Data on Y4Sb2Te3 (P-43m): mean nearest-neighbour distance versus pressure

At which pressure does the mean nearest-neighbour distance of Y4Sb2Te3 (P-43m) come to 2.8983 Å, within 0.0070 Å? The question was answered with PET-OMat-S calculations carried out in UPET. Runs are available at 0, 2, 4 and 8 GPa and at no other settings, which means the setting in question can only be one of these.

The search begins at 4 GPa, where the result is 2.9812 Å.

It is known that pressure usually brings the atoms closer together. With the current value too high, this pointed the search toward 8 GPa, and the run there gave 2.8947 Å.

The result is within the tolerance of the target, which concludes the search.